The aim is to find the pressure that brings the change in volume per atom of NaAuC2N2 (R-3) to -13.8 %, within a tolerance of 0.6 %. The calculations are carried out with r2SCAN in VASP 6.6.1. No settings other than 2.5, 5, 7.5 and 10 GPa could be computed in this series.

Starting at 7.5 GPa, the calculation yielded -17.9 %.

As the value is too low and the direction is not yet known, a second point was calculated at 10 GPa. The result was -21.0 %.

A linear estimate from the last two results places the target near 4.2 GPa. The run at 5 GPa, the closest setting available, gave -14.0 %.

This result falls within the accepted tolerance around the target of -13.8 %. No further setting was tested.